## LaYO3 (C2/m): setting the band gap by adjusting the thickness of a film with (001) faces

The aim was a band gap of 3.585 eV for LaYO3 (C2/m), within 0.006 eV, by adjusting the thickness of a film with (001) faces. All runs were LDA calculations in Quantum ESPRESSO 7.5. The set-up only allows runs at 5.7, 11.4, 17.2 and 22.9 Å, so I can't check any intermediate values.

A first calculation at 22.9 Å came out at 3.597 eV. The first run used a setting at one end of the range, and its result was too high. That leaves only the settings on one side, so I tried 17.2 Å next, which gave 3.583 eV. That falls within the tolerance, so no further runs were needed.